### The pressure that gives HfSiO4 (I4_1/amd) a chosen elastic constant C13

For HfSiO4 (I4_1/amd), the aim is to locate the pressure at which the elastic constant C13 equals 187 GPa within 2 GPa. The runs below were done with PBEsol in Quantum ESPRESSO. Calculations for this entry are available only at 0, 3, 6 and 12 GPa.

The search begins at 0 GPa, where the result is 151 GPa. The opening run sat at the end of the available range and fell short of the target. Only one direction is left to try, so 3 GPa follows, with a result of 160 GPa. Taking a straight line through the previous two runs, the target falls at about 12.0 GPa, and the closest setting that can be used, 12 GPa, produces 187 GPa. With this the result falls inside the tolerance, so no further runs are needed.